Finding the pressure that gives NbWAsP3 (Cm) a target volume per atom

At which pressure does the volume per atom of NbWAsP3 (Cm) come to 15.38 Å³, within 0.07 Å³? This was determined from PBEsol calculations in GPAW. Runs can only be performed at the following settings: 0, 4, 8 and 16 GPa.

At 4 GPa, a value of 15.19 Å³ is obtained. The value so far is too low. Since pressure lowers the volume per atom, the next run uses 0 GPa, which gives 15.53 Å³. The closest result is 15.53 Å³, obtained with 0 GPa, and it is still outside the tolerance. The target of 15.38 Å³ lies between the results for 0 GPa and 4 GPa, which are neighbouring settings, so no further setting can be tried. Linear interpolation gives about 1.8 GPa as the point where the target would be reached.